Finding the share of Sn replaced by Fe at which Sn (diamond) reaches a chosen lattice parameter a

Calculations with PET-OMat-S in UPET 0.3.1 are used to find out which share of Sn replaced by Fe brings the lattice parameter a of Sn (diamond) to 6.56 Å, to within 0.01 Å. No settings other than 0, 3.12, 6.25 and 12.5 % can be used in the calculations.

A first run is made at 12.5 %, and it gives 6.49 Å.

Since the first result was too low and it came from the setting at the very end of the range, the search had to move in the only direction left. This led to 6.25 %, which gave 6.56 Å.

This result is close enough to the target of 6.56 Å, and the search stops after two runs.